Here 12 oxygen vacancies in crystals that contain oxygen are searched for a defect formation energy of 6.703 eV, within 0.100 eV. MACE-MPA-0 runs in MACE take them one after another.

Candidates and their maximum shift of a host atom, from earlier calculations:

| candidate | crystal structure | defect | max. shift of a host atom (Å) |
|---|---|---|---|
| LaScTa2O8 | Cm | O vacancy (site 1 of 8), cell of 23 atoms | 0.727 |
| ZrTi3O8 | C222 | O vacancy (site 1 of 3), cell of 35 atoms | 0.308 |
| Ca4SbPO | I4mm | O vacancy, cell of 34 atoms | 0.125 |
| Cu2O | R-3m | O vacancy, cell of 23 atoms | 0.415 |
| Li6BrClO2 | P4/mmm | O vacancy, cell of 29 atoms | 0.178 |
| LaYAl2O6 | Imm2 | O vacancy (site 2 of 3), cell of 59 atoms | 0.185 |
| HfO2 | Pca2_1 | O vacancy (4-fold site), cell of 23 atoms | 0.131 |
| ZrHf2TiO8 | Pm | O vacancy (next to 1 Hf and 2 Zr), cell of 23 atoms | 0.328 |
| Al4GaCuO8 | F-43m | O vacancy (next to 3 Al and 1 Ga), cell of 27 atoms | 0.496 |
| Sc2GaInO6 | P-3m1 | O vacancy (next to 3 Ga and 1 Sc), cell of 29 atoms | 0.557 |
| AlAuO2 | P6_3/mmc | O vacancy, cell of 31 atoms | 0.870 |
| MgZnO2 | Cm | O vacancy (site 8 of 8), cell of 31 atoms | 0.325 |

Among oxygen vacancies in crystals that contain oxygen, those with a larger maximum shift of a host atom mostly have a lower defect formation energy, according to earlier results. The choice follows that.

A first run on the O vacancy in Cu2O returns a defect formation energy of 2.647 eV.

To bring the value up, the next candidate has a smaller maximum shift of a host atom: the O vacancy in Ca4SbPO (0.125 Å). It returns 6.759 eV.

The search ends here, after two runs. This crystal is the one sought.